Screening crystals that contain cadmium by formation energy

There are 13 crystals that contain cadmium to choose from. We want one whose formation energy is -0.37 eV/atom, within 0.05 eV/atom, and we calculate one candidate at a time with PBEsol in GPAW 26.7.0.

The mean atomic mass is already known for every candidate. It is listed below.

```
candidate    structure  mean atomic mass (u)
CsCd4P3         P4/mmm                  84.4
ZnCdHgSe3       C222_1                 102.5
MgCd3Te2SeS       Pmm2                  91.0
Zn3CdSeS3           Cm                  60.5
Zn2Cd2Te3S          Cm                  96.3
CaCd3O4          Pm-3m                  55.2
SrCdF4          P4/mmm                  46.0
CdPbTeS           Pmm2                 119.8
Cd2Sn2SeS3          Pm                  79.7
CdCuSnO3          Pmm2                  57.1
Zn3CdTe2SeS       Amm2                  84.3
Cd4GeS6             Cc                  65.0
MgCd2HgSe4          Cm                  95.7
```

For crystals that contain cadmium, earlier results suggest a pattern. Where the mean atomic mass is higher, the formation energy is mostly higher as well. We let this guide the search.

The search opens with Zn3CdTe2SeS, whose formation energy turns out to be -0.51 eV/atom.

We are below the target, so the next crystal should have a higher mean atomic mass. MgCd3Te2SeS fits, with 91.0 u, and gives -0.62 eV/atom.

The result for MgCd3Te2SeS moved away from the target, against the rule of thumb. So the mean atomic mass is not all that matters. The search goes on. We are below the target, so the next crystal should have a higher mean atomic mass. Zn2Cd2Te3S fits, with 96.3 u, and gives -0.43 eV/atom.

The result falls short of the target. So we look for a higher mean atomic mass and take ZnCdHgSe3, with 102.5 u. Its result is -0.47 eV/atom.

The rule of thumb fails for ZnCdHgSe3. Its result lies further from the target, so the mean atomic mass does not tell the whole story. We go on. We are below the target, so the next crystal should have a higher mean atomic mass. CdPbTeS fits, with 119.8 u, and gives -0.35 eV/atom.

The result lies within the tolerance, so we have found the crystal we wanted after five runs.